The aim is to find the share of In replaced by Ga at which the volume per atom of In2AsP (P3m1) reaches 27.16 Å³, to within 0.30 Å³. The volume per atom is calculated with r2SCAN in the unnamed plane-wave code. Calculations are available only at the following settings: 0, 16.7, 66.7, 83.3 and 100 %.

Starting at 100 %, the result is 21.46 Å³. The search proceeds to 66.7 % and obtains 23.18 Å³. This follows from the first run, made at the edge of the range, having returned too low a value, which left only one side to explore. The change was in the right direction but too small. Going on to 16.7 % gives 26.06 Å³. That moved towards the target without reaching it, so the search goes further, to 0 %, which gives 27.09 Å³. As this falls within the tolerance, the search is complete.